## Finding the strain along [0001] under uniaxial stress that gives GaAl3N4 (P3m1) the wanted volume per atom

Calculations with PET-MAD-S 1.6+D3(BJ) in UPET were used to determine the strain along [0001] under uniaxial stress for which GaAl3N4 (P3m1) reaches a volume per atom of 10.500 Å³, within 0.008 Å³. Calculations are available only at -0.8, 0, +0.8 and +1.6 %, so the answer is limited to these settings.

A first calculation at 0 % yields 10.554 Å³.

It is known that stretching a crystal usually gives it more volume. As the value so far is too high, the search turned to -0.8 %, where the result was 10.503 Å³.

That settles it: -0.8 % gives 10.503 Å³, which meets the target.